For Mg3Zn5O8 (Pm), the strain along [001] under uniaxial stress giving a uniaxial stress of 1.211 GPa (within 0.200 GPa) is determined by LDA calculations in VASP. Only the settings -2, -1, +1 and +2 % are accessible to the calculations.

Starting at +2 %, the result is 2.407 GPa. As the value is too high and more stretching needs more tensile stress, the next run uses -1 %. The result is -1.140 GPa. The last two runs, joined by a straight line, point to about +1.0 %. The nearest setting, +1 %, gives 1.203 GPa. With the target of 1.211 GPa met within tolerance, no further run is needed. The search took three runs.